Among 14 crystals of space group P4mm, we looked for a density of 10.86 g/cm³ to within 0.40 g/cm³, calculating one candidate at a time with PBE in VASP 6.6.1.

The mean atomic mass was already known for every candidate and is listed below.

| candidate | mean atomic mass (u) |
|---|---|
| Li3Zn3Cu2 | 43 |
| Mn3CoNiPd | 65 |
| AlCoCuPt | 86 |
| ZrHfPb2O6 | 78 |
| FeCu3Sb2 | 82 |
| Mn2Cu2SbAs | 72 |
| Al3CoNiPt | 66 |
| MnFe4Ni3Pt2 | 84 |
| BaMg2AsP | 58 |
| CuPtIrRu | 138 |
| TiTaW2 | 149 |
| Co3Ni3Ru2 | 69 |
| NaNbBi2O6 | 63 |
| FeCoNi9Pt | 70 |

We used a trend from earlier results for crystals of space group P4mm: those with a higher mean atomic mass mostly have a higher density.

The search began with BaMg2AsP. Its density was 3.29 g/cm³.

The value was below the target. We moved to a higher mean atomic mass and took CuPtIrRu (138 u), which gave 16.33 g/cm³.

The value was above the target. We moved to a lower mean atomic mass and took MnFe4Ni3Pt2 (84 u), which gave 11.08 g/cm³.

This crystal met 10.86 g/cm³, which ended the search after three runs.